Task: find the biaxial strain in the (0001) plane at which the birefringence of GeO2 (P3_121) reaches 0.033, within 0.002. Calculations with PBEsol in the unnamed code answer this. The available settings are -3, -1.5, 0, +1.5 and +3 %, and nothing in between can be run.

A first calculation at +3 % returns 0.015. Run one took an extreme setting and fell short. Settings on one side are all that is left. Trying 0 % gives 0.033. Close enough to 0.033. The search stops after two runs.